The biaxial strain in the (0001) plane that gives Mg2ZnO3 (P-6m2) a chosen in-plane stress

At which biaxial strain in the (0001) plane does the in-plane stress of Mg2ZnO3 (P-6m2) come to 1.596 GPa, within 0.200 GPa? Calculations with PET-OMAD-S in UPET answer this. Runs are possible at -1, -0.5, +0.5 and +1 % only.

At −1 %, the first calculation gives −2.651 GPa. The current value is too low. It is known that more stretching needs more tensile stress. This points the search to +0.5 %, and the run there gives 1.145 GPa. Continuing the same way, the search tries +1 %, which yields 2.239 GPa. Between the neighbouring settings +0.5 % and +1 % the result passes 1.596 GPa, yet neither setting reaches the tolerance. The search reports +0.5 % as the closest, with 1.145 GPa, and estimates from a straight line that the target lies at about +0.71 %.